Calculations with SevenNet-0 in SevenNet are used to determine the biaxial strain in the (0001) plane at which the in-plane stress of AlGa2InO6 (R3) equals 4.78 GPa, within a tolerance of 0.90 GPa. Runs are available at -2.4, -1.2, +1.2 and +2.4 % and at no other settings.

We begin at -1.2 % and obtain -4.80 GPa. The value obtained so far is too low. Since more stretching needs more tensile stress, the next run uses +2.4 %, which gives 8.75 GPa.

A linear estimate from the last two runs places the target near +1.3 %. We therefore run at +1.2 %, the closest setting available, and obtain 4.52 GPa. This agrees with the target of 4.78 GPa within the tolerance, which concludes the search after three runs.